### Finding a crystal with a given mean nearest-neighbour distance among crystals that contain manganese

We search 13 crystals that contain manganese for a crystal whose mean nearest-neighbour distance is 1.8992 Å to within 0.0300 Å. Each candidate is calculated separately with PET-OMat-S, using UPET. The following table lists the candidates together with their known mean atomic mass.

| candidate | mean atomic mass (u) |
|---|---|
| Mn5Ni4Pt3 (Pm) | 91.23 |
| MnAlAu2 (Heusler) | 118.97 |
| Li2MgMn3O8 (R-3m) | 23.64 |
| Ti3NbMn4 (C2/m) | 57.03 |
| Li2MnCo3O8 (R3m) | 26.69 |
| MnPd2Sb (Pm-3m) | 97.38 |
| MnAlPd2 (Heusler) | 73.69 |
| Mn2CoRhGe2 (P-6m2) | 69.50 |
| EuMnSb2 (I4/mmm) | 112.60 |
| MnPbPF (P4/nmm) | 78.03 |
| MnGaPt (half-Heusler) | 106.58 |
| Mn2Fe2Ni (Fmm2) | 56.05 |
| TiMnTlPt (F-43m) | 125.57 |

Among crystals that contain manganese, a higher mean atomic mass has mostly gone with a larger mean nearest-neighbour distance in earlier results. This guides which candidate to try next. Starting with MnAlAu2, we obtain 2.7633 Å. This is too high, so we move to a crystal with a lower mean atomic mass: Li2MnCo3O8, with 26.69 u. It gives 1.8960 Å. That is within the tolerance, so the search ends with this crystal.